Question: at what share of S replaced by Se does the band gap of SiS2 (CdI2 type) reach 0.87 eV, within 0.04 eV? I answered this with r2SCAN+D4 calculations in VASP. The setting can only take the values 0, 25, 50, 87.5 and 100 %.

First run, at 87.5 %: 0.76 eV. The value is below target. To find the direction, a second run at 50 % gives 0.86 eV. That is close enough to 0.87 eV to be within the tolerance, so no further runs are needed.